### Search over pressure for a target lattice parameter a in Cs4Au6S5 (P31m)

At which pressure does the lattice parameter a of Cs4Au6S5 (P31m) come to 10.35 Å, within 0.01 Å? The question was answered with PET-MAD-S 1.6 calculations carried out in UPET 0.3.1. Runs are available at 0, 0.5, 1 and 2 GPa and at no other settings, which means the setting in question can only be one of these.

The initial run is made at 1 GPa and gives 10.20 Å. It is known that pressure usually shortens the lattice parameters. With the current value too low, this pointed the search toward 0.5 GPa, and the run there gave 10.26 Å. From a straight line through the last two runs, the target should be reached at about −0.25 GPa. The next run is therefore made at 0 GPa, the nearest setting available, and gives 10.34 Å. The result is within the tolerance of the target, which concludes the search.

Taken together, the runs described above are summarized below in the order of their execution.

```
pressure (GPa)  a (Å)
1               10.20
0.5             10.26
0               10.34
```